We look for the biaxial strain in its plane at which MoO3 (single layer) has an effective electron mass of 0.963 mₑ, within 0.020 mₑ. The runs use PBE in SIESTA 5.4.2. The search is limited to 0, +0.75, +1.5 and +2.25 %. Runs at other settings are not possible.

A first calculation at +0.75 % returns 0.732 mₑ. The value is too low, but the direction is not yet known. A second run at 0 % gives 0.662 mₑ. The value moved the wrong way, so we try +2.25 % on the other side. The result is 0.969 mₑ. That is close enough to 0.963 mₑ. The search stops after three runs.